Which of 8 crystals that contain tantalum has a formation energy of 0.314 eV/atom, within 0.060 eV/atom? To answer this, PBEsol calculations are run in Quantum ESPRESSO on one candidate after another.

Earlier calculations provide the volume per atom of each candidate, and the table below summarises them.

```
candidate             volume per atom (Å³)
Ta2Ni (antifluorite)                16.939
KTaS3 (R3m)                         22.549
TaAl (Cmmm)                         16.317
ZrTa2N3 (P-6m2)                     11.085
TiTa2Nb2N5 (P-6m2)                  10.425
Ta2NbRu3 (P4/mmm)                   15.567
Ta3Cd2 (P4/mbm)                     18.544
TaNbC2 (P3m1)                       10.968
```

Among crystals that contain tantalum, earlier results show that those with a larger volume per atom mostly also have a higher formation energy. This trend guided the choice of candidates.

Starting with ZrTa2N3, the calculated formation energy is -1.244 eV/atom.

This is too low, so a crystal with a larger volume per atom is tried next: Ta3Cd2, whose volume per atom is 18.544 Å³. It gives 0.664 eV/atom.

A linear estimate from the two most recent results places the target near a volume per atom of 17.176 Å³. Among the crystals left, Ta2Ni, with 16.939 Å³, is closest and yields 0.356 eV/atom.

This crystal therefore meets the target of 0.314 eV/atom, and no further candidates need to be examined.